## Searching among crystals of three elements for a target transverse speed of sound

This search goes through 17 crystals of three elements looking for a transverse speed of sound of 1.9 km/s (tolerance 0.1 km/s). Each candidate is calculated on its own, using PET-OMat-S in UPET. The table below gives the mean nearest-neighbour distance of each candidate, taken from earlier calculations.

```
candidate              mean nearest-neighbour distance (Å)
TiAlAs (Fdd2)                                         2.64
Ta2AsP (Pc)                                           2.56
TaNbCo6 (P4/mmm)                                      2.57
Al2Cu2Ag (R3m)                                        2.62
Si9Ge3N16 (P1)                                        1.75
ScAlAs2 (R3m)                                         2.53
MgSnO3 (R-3)                                          2.06
CsKTe3 (Cmc2_1)                                       3.20
ZrVN2 (P3m1)                                          2.17
Co3IrSi4 (Pm)                                         2.30
NaAgCl2 (R-3m)                                        2.82
Hf5NbB4 (P4/m)                                        2.28
Ge5Te3Se2 (R-3m)                                      2.92
Ni3RuSi8 (Pm-3m)                                      2.37
AlCu7Ag8 (P3m1)                                       2.67
TiTaAl2 (Pmmm)                                        2.82
NiMoSi (half-Heusler)                                 2.42
```

For crystals of three elements, past results show mean nearest-neighbour distance and transverse speed of sound mostly moving in opposite directions: a larger mean nearest-neighbour distance, a lower transverse speed of sound. That steers the search.

Al2Cu2Ag goes first and gives 2.1 km/s.

The last result is above the target, so the search moves to a larger mean nearest-neighbour distance. AlCu7Ag8, with 2.67 Å, gives 1.9 km/s.

So this crystal is the one the search was after. Done after two runs.